**Screening crystals of space group P4/mmm for a target density**

Which of 13 crystals of space group P4/mmm has a density of 8.902 g/cm³, within 0.400 g/cm³? To find out, we calculate the density of one candidate after another with r2SCAN in the unnamed code.

Each candidate's mean atomic mass, which is known beforehand, is given below.

```
candidate   mean atomic mass (u)
LaYGa2O6                   46.33
TaSn2BiO6                  72.33
CdPbS2                     95.93
Al7In                      37.96
Sr2TeS                     83.72
Li6BrClO2                  18.90
Sr2TiSnO6                  43.78
Ta3AlRu2                  128.66
ZrTaGe2                   104.36
TiGa                       58.80
NaSc2AgTe4                 91.40
Nb3Co2Cu                   76.69
FePt                      125.46
```

Since earlier results for crystals of space group P4/mmm show that a higher mean atomic mass mostly goes with a higher density, the mean atomic mass serves as a guide in this search. For Al7In, the first crystal calculated, the result is 3.674 g/cm³. The result lies below the target. We therefore move to a higher mean atomic mass and calculate NaSc2AgTe4 (91.40 u), which yields 5.693 g/cm³. This is too low, so a crystal with a higher mean atomic mass is next: Ta3AlRu2, whose mean atomic mass is 128.66 u. It gives 13.161 g/cm³. From a linear estimate through the last two results, the target lies near a mean atomic mass of 107.41 u. The closest remaining candidate is ZrTaGe2, at 104.36 u, which gives 9.114 g/cm³. This crystal is the one sought, and the search ends with four runs in total.